**A survey of films with (010) faces for a chosen electron affinity**

The aim is to identify one of 13 films with (010) faces with an electron affinity of 3.81 eV, accurate to 0.10 eV, and PBEsol calculations in Quantum ESPRESSO are carried out candidate by candidate.

Earlier calculations provide the band gap for every candidate, as summarised below.

```
candidate         crystal structure              film  band gap (eV)
AlIn4Sb3As2(010)                 Cm             6.7 Å            0.2
Ga2In2SbAs3(010)                 Cm            10.6 Å            0.6
Al2GaIn2P5(010)                  Cm             4.0 Å            1.9
Si5Ge(010)                     Imm2  11.6 Å, H-capped            0.8
Ga2InSb2P(010)                 Imm2             4.3 Å            0.2
Mg4TeSe3(010)                    Cm            10.8 Å            2.5
Li2TaNbO6(010)                 Amm2            13.1 Å            3.4
Li5BrCl4(010)                  Immm             5.1 Å            4.9
MgZn2CdTe4(010)                  Cm             6.6 Å            1.7
Zn5SeS4(010)                     Cm             5.7 Å            2.2
SiGeN2O(010)                     Cm             4.5 Å            0.8
LaYO3(010)                     C2/m             7.6 Å            2.8
Ga4Sb2AsP(010)                   Cm            10.3 Å            0.6
```

Earlier results for films with (010) faces point to a common trend: where the band gap is larger, the electron affinity is mostly smaller. This relation guided the choice of candidates.

Calculated first, Li5BrCl4(010) has an electron affinity of 1.43 eV.

The value lies below the target, which points to a candidate whose band gap is smaller. For Al2GaIn2P5(010), with 1.9 eV, the result is 3.79 eV.

This crystal is therefore the one that was sought, and the search ended there.